## Reaching a target minimum direct gap in SrSe (rock salt) by adjusting the shear strain between [001] and [110]

Using PBEsol in FLEUR, we look for the shear strain between [001] and [110] that brings the minimum direct gap of SrSe (rock salt) to 2.495 eV, with a tolerance of 0.006 eV. The crystal structures had been relaxed beforehand with LDA. The available settings are limited to 0, +1.2, +2.4 and +3.6 %.

At +1.2 %, the first calculation yields 2.539 eV. That is too high, and a single run doesn't tell us which way to go, so a second run is made at +3.6 %. It gives 2.484 eV. At +1.2 % we are on one side of the target and at +3.6 % on the other. A run at +2.4 %, between the two, gives 2.512 eV. The target of 2.495 eV sits between the results for +2.4 % and +3.6 %, two neighbouring settings, but neither comes within the tolerance. The search therefore ends with no setting found. The closer result belongs to +3.6 % at 2.484 eV, and a straight line between the two gives about +3.1 % as the point where the target would be met.